Question: at which biaxial strain in the (100) plane does the minimum direct gap of AlGa2N3 (Cm) reach 2.576 eV, within 0.004 eV? Calculations with PBE in SIESTA answer it. Only the settings -4.5, -3, -1.5 and 0 % are available for runs.

First run: 0 %, giving 2.454 eV. An extreme setting was tried first, and its value is too low. The search therefore moves to the remaining side, starting with −3 %, which yields 2.578 eV. The target 2.576 eV is met within the tolerance, and the search ends.